### Finding the strain along a shortest lattice vector under uniaxial stress that gives ZrHfSn4S12 (single layer) the wanted ionisation energy

For ZrHfSn4S12 (single layer), we search for the strain along a shortest lattice vector under uniaxial stress that gives an ionisation energy of 7.27 eV, within 0.01 eV. Each run uses LAK in VASP 6.6.1. We take the structures from an earlier relaxation with PBE. Only 0, +1, +2 and +4 % are available as settings for the runs.

We begin with +4 %, which gives 7.32 eV.

We begin at the edge of the range and get a value that is too high. This leaves one direction open, so we continue with +2 % and obtain 7.27 eV.

With this result inside the tolerance, the search is complete.